**Tuning the density of BP (wurtzite) through the biaxial strain in the (0001) plane**

The density of BP (wurtzite) should come to 2.977 g/cm³, within 0.010 g/cm³. The question is which biaxial strain in the (0001) plane achieves this, and PET-OMAD-S calculations in UPET 0.3.1 settle it. Runs were possible at a fixed set of values, namely -1, 0, +1 and +2 %.

A first run at 0 % returns 3.002 g/cm³. A known effect guides the next step: stretching a crystal usually lowers its density. The value so far is too high. So the search moves to +1 %. That run gives 2.948 g/cm³. No setting hits the target. The results for 0 % and +1 %, two neighbouring settings, bracket 2.977 g/cm³. Both miss by more than the tolerance. The nearest is 0 %, which gives 3.002 g/cm³. Drawing a straight line between the two results puts the target at roughly +0.5 %.